This problem asks for the pressure that brings the volume per atom of LaSi (Pnma) to 24.11 Å³, within 0.06 Å³. Each run is a PBEsol calculation in VASP 6.6.1. Runs are possible at 0, 1, 2, 3 and 4 GPa, and at no intermediate or other setting.

At 0 GPa, the first calculation yields 24.77 Å³. The result so far is too high, and since pressure lowers the volume per atom, the setting 2 GPa is the appropriate next step. It gives 24.13 Å³. This result is acceptable within the tolerance, which ends the search.